### Screening crystals of space group Cmc2_1 for a target band gap

Among 12 crystals of space group Cmc2_1, the search is for one with a band gap of 5.384 eV within 0.200 eV, using LDA calculations in VASP 6.6.1, one candidate at a time.

For each candidate, the volume per atom is already known from earlier calculations:

```
candidate  volume per atom (Å³)
LiSi2N3                   9.532
LaTaO4                   13.174
WP2                      14.370
Si3GeC2                  13.005
Li2SiO3                   9.409
MgZrTiO5                 12.032
GaInTe3                  30.445
MgTiSnO5                 11.935
MoP2                     14.252
K2Se3                    27.336
CsHgSbSe3                29.749
Ba2YGaTe5                33.407
```

Earlier results for crystals of space group Cmc2_1 show that those with a larger volume per atom mostly have a smaller band gap, and this guides the choice.

For K2Se3, the first candidate, the band gap comes out as 0.651 eV. With the result too low, Li2SiO3 is chosen for its smaller volume per atom of 9.409 Å³. It yields 5.380 eV. This crystal is the one the search was looking for, found after two runs.